We seek a crystal with a maximum zone-centre phonon frequency without LO shift of 651.27 cm⁻¹, within 20.00 cm⁻¹, among 10 crystals of three elements. Each candidate is calculated in turn with PBEsol, using CP2K.

The table below lists the mean nearest-neighbour distance for each candidate. These values come from earlier calculations.

\begin{tabular}{lrr}
\hline
candidate & structure & mean nearest-neighbour distance (Å) \\
\hline
CoMoSi & half-Heusler & 2.39 \\
BaZrO3 & I4/mcm & 2.27 \\
LaTaO4 & P-4m2 & 2.16 \\
CaRu4Sb12 & Im-3 & 2.70 \\
TiMoC2 & P-6m2 & 2.06 \\
WMoN2 & Pmm2 & 2.16 \\
Sr3GaO & Pm-3m & 2.77 \\
TiCoSi & half-Heusler & 2.39 \\
Ba3GaO & Pm-3m & 2.94 \\
AlGa2As3 & I-4m2 & 2.47 \\
\hline
\end{tabular}

For crystals of three elements, the maximum zone-centre phonon frequency without LO shift has mostly decreased as the mean nearest-neighbour distance increased in earlier results. The choice of the next candidate follows this pattern.

The calculation begins with AlGa2As3 and yields 370.23 cm⁻¹. The result is below the target. Moving to a smaller mean nearest-neighbour distance leads to LaTaO4, whose mean nearest-neighbour distance is 2.16 Å. The calculation gives 651.81 cm⁻¹. It meets the target of 651.27 cm⁻¹ within the tolerance. The search ends after two runs.